The task: find the biaxial strain in the (11-20) plane at which ZnCoTe2 (P3m1) has a maximum atomic spin moment of 1.690 μB, to within 0.004 μB. Each run is a PBE calculation in GPAW 26.7.0. Only the settings -1.5, -0.75, 0, +0.75 and +1.5 % are available for runs.

The first run, at 0 %, gives 1.657 μB.

The result lies below the target. A second run at +0.75 % shows which way to go: it gives 1.675 μB.

From the last two runs, a linear estimate puts the target at about +1.37 %. At +1.5 %, the nearest available setting, the result is 1.691 μB.

That is close enough to 1.690 μB, so we stop.